## Finding a target effective electron mass among crystals of four elements

Goal: an effective electron mass of 0.787 mₑ, within 0.030 mₑ. Candidates: 15 crystals of four elements. Method: PW91 in VASP, one candidate per run. Geometry: relaxed with PBEsol before the calculations shown here. Each candidate's band gap has been calculated before. The values are listed below.

\begin{tabular}{lrr}
\hline
candidate & structure & band gap (eV) \\
\hline
AlAgGe2O6 & R-3 & 2.0 \\
Ti2ZnCdO6 & R3 & 3.1 \\
Zn6Cd2SeS7 & P3m1 & 1.4 \\
InSbOF5 & C2/m & 0.5 \\
MgZn3Cd2O6 & R3 & 0.7 \\
ScAl4InN6 & Cm & 2.9 \\
Si9GePb2C12 & P3m1 & 1.9 \\
Si9Ge2PbC12 & P3m1 & 1.6 \\
MgZnSn2O6 & R3 & 2.1 \\
ScZn2CuS4 & I-42m & 1.6 \\
SrHf2PbO6 & Amm2 & 3.5 \\
Ba2LaNbO6 & C2/m & 3.1 \\
TlAgGe2O6 & R-3 & 0.5 \\
Mg2Zn3CdO6 & R3 & 1.3 \\
YSc4InN6 & Pm & 0.5 \\
\hline
\end{tabular}

For crystals of four elements, a larger band gap mostly means a larger effective electron mass. We use this to choose the next candidate.

First candidate: Zn6Cd2SeS7. Result: 0.162 mₑ. Too low. We move to a larger band gap and pick MgZnSn2O6, whose band gap is 2.1 eV. This gives 0.246 mₑ. Since the result is too low, we choose a crystal with a larger band gap. This is ScAl4InN6, at 2.9 eV. Its result is 0.317 mₑ. Below the target. Next candidate: SrHf2PbO6, with a larger band gap of 3.5 eV. Result: 0.771 mₑ. So this is the crystal we were looking for.